This search covers 10 crystals that contain aluminium. The target is an effective electron mass of 0.33 mₑ, with a tolerance of 0.02 mₑ, and I calculate the candidates singly with PBE in FLEUR MaX-R8.1.

The table below gives the band gap of each candidate, as known from earlier calculations.

```json
[
  {"candidate": "AlGaCu2O4", "structure": "P-3m1", "band gap (eV)": 1.2},
  {"candidate": "YAlN2", "structure": "R-3m", "band gap (eV)": 0.7},
  {"candidate": "AlP", "structure": "zinc blende", "band gap (eV)": 1.6},
  {"candidate": "AlInO3", "structure": "R3c", "band gap (eV)": 2.3},
  {"candidate": "Y2AlInO6", "structure": "R3", "band gap (eV)": 3.5},
  {"candidate": "AlSb", "structure": "wurtzite", "band gap (eV)": 0.9},
  {"candidate": "Al2SbAs", "structure": "R3m", "band gap (eV)": 0.4},
  {"candidate": "TaAlO4", "structure": "Cmmm", "band gap (eV)": 1.9},
  {"candidate": "Sc2AlInN4", "structure": "P2/m", "band gap (eV)": 1.4},
  {"candidate": "AlGaInP3", "structure": "P3m1", "band gap (eV)": 1.0}
]
```

Among crystals that contain aluminium, earlier results show that a larger band gap mostly goes with a larger effective electron mass. I let this guide which candidate to try.

The first calculation, for TaAlO4, gives 0.85 mₑ. The value is above the target. I therefore chose YAlN2, with its smaller band gap of 0.7 eV, and got 0.33 mₑ. This crystal meets the target of 0.33 mₑ, and I stopped the search here.